## SiO2 (P3_221): finding the thickness of a film with (0001) faces that gives a target electron affinity

The question addressed by these PBEsol calculations in ABINIT is at which thickness of a film with (0001) faces the electron affinity of SiO2 (P3_221) equals 4.58 eV, within a tolerance of 0.01 eV. Runs can be performed at 5.4, 9.1, 12.7 and 16.3 Å, and at no settings in between.

At 12.7 Å, the first calculation gives a value of 4.62 eV. This is too high, and a single run does not show which direction to go, so a second run is made at 5.4 Å. It gives 4.77 eV. Turning back past the earlier setting, the next run at 16.3 Å yields 4.58 eV, as the previous step moved away from the target. That value is close enough to the target of 4.58 eV, and no further runs are needed.

All runs are collected in the following table in the order in which they were carried out.

| thickness (Å) | electron affinity (eV) |
|---|---|
| 12.7 | 4.62 |
| 5.4 | 4.77 |
| 16.3 | 4.58 |